Finding, among crystals that contain selenium, a crystal that meets a required effective hole mass

The question here is which of 11 crystals that contain selenium has an effective hole mass of 0.31 mₑ, within 0.01 mₑ. The effective hole mass is calculated with PBE+D3(BJ) in Quantum ESPRESSO, for one candidate at a time. Before these calculations were made, the structures had been relaxed with a different method, PBEsol. Previous calculations have already established the band gap of the candidates, and these values are listed here.

```
candidate             band gap (eV)
BeSe (zinc blende)              2.6
Mg5Cd2Hg3TeSeS8 (Pm)            0.4
Mg3Hg3Se4S2 (Cm)                0.5
MgHgSe2 (P3m1)                  0.3
CdPbSe2 (Pmn2_1)                0.7
Be2TeSe (P-4m2)                 1.8
Be4TeSe3 (P-43m)                2.0
MgCd3Se2S2 (P3m1)               0.9
Zn3CdSeS3 (P3m1)                1.4
Cd3Te2Se (Imm2)                 0.6
Zn8Se3S5 (P3m1)                 1.6
```

Among crystals that contain selenium, a larger band gap has mostly gone together with a larger effective hole mass in earlier results. The search makes use of this tendency.

A first calculation, for MgHgSe2, gives 0.13 mₑ.

This is too low, so a crystal with a larger band gap comes next: Be4TeSe3, whose band gap is 2.0 eV. It gives 0.33 mₑ.

A straight line through the last two results puts the target at a band gap of about 1.8 eV. Of the candidates left, Be2TeSe comes nearest, with 1.8 eV, and it gives 0.31 mₑ.

This is the crystal that was sought, and the search ends here.